Zn2TeSe (P-4m2): biaxial strain in the (001) plane needed for a given elastic constant C11

For Zn2TeSe (P-4m2), the question is which biaxial strain in the (001) plane gives an elastic constant C11 of 103.0 GPa within 0.6 GPa. Each run is a PBEsol calculation in Quantum ESPRESSO. Calculations are available only at -3.6, -2.4, -1.2 and 0 %.

Starting at 0 %, the run gives 99.2 GPa.

Because the first run, at the end of the range, gave too low a value, all remaining candidates lie on one side. The next is −1.2 %, with a result of 103.1 GPa.

With this run the target of 103.0 GPa is reached within the tolerance, after two runs in all.